Using the unnamed code with r2SCAN, we determine the pressure at which the band gap of PbSe (rock salt) comes to 0.41 eV, allowing a tolerance of 0.03 eV. Runs are limited to -2, -1, 0, 0.9, 2.1, 4.5 and 9 GPa, and no intermediate settings are available.

A first calculation is made at 0 GPa and gives 0.67 eV. This is too high, and a single run does not show which way to go, so a second run is made at 0.9 GPa. It gives 0.61 eV. A linear estimate from the last two results places the target near 3.90 GPa. We therefore run at 4.5 GPa, the closest available setting, and obtain 0.40 eV. The result is within the tolerance of the target value, so no further runs are needed.